The aim is the strain along [100] under uniaxial stress giving Sc2GaN3 (Immm) a maximum zone-centre phonon frequency without LO shift of 560.21 cm⁻¹, within 2.00 cm⁻¹, found by PBEsol calculations in VASP 6.6.1. Values exist only at 0, +1.2, +2.4 and +3.6 %, with no intermediate settings.

A first calculation at +1.2 % yields 582.81 cm⁻¹. The value is too high, and one run does not show which way to go, so 0 % is tried next: 594.91 cm⁻¹.

By a straight line through the two latest runs, the target lies at about +3.4 %, so +3.6 % is next, giving 559.12 cm⁻¹. As this lies within the tolerance, no further runs are needed. The search took three runs.

The table below gives every run in sequence.

| strain (%) | max. phonon at Γ, no LO shift (cm⁻¹) |
|---|---|
| 1.2 | 582.81 |
| 0 | 594.91 |
| 3.6 | 559.12 |